The aim was a volume per atom of 10.299 Å³ for CaMgC2O6 (R-3), within 0.020 Å³, by adjusting the biaxial strain in the (0001) plane. All runs were PET-OMAD-S calculations in UPET. The set-up only allows runs at -3.6, -2.4, -1.2 and 0 %, so I can't check any intermediate values.

I started at 0 %, which gave 10.625 Å³. Because stretching a crystal usually gives it more volume, a value that is too high tells you which side of the range to search. I therefore went to -2.4 % and got 10.405 Å³. Drawing a straight line through the last two results gives about -3.6 % for the target. The closest setting I could use was -3.6 %, and there the result was 10.298 Å³. That falls within the tolerance, so no further runs were needed.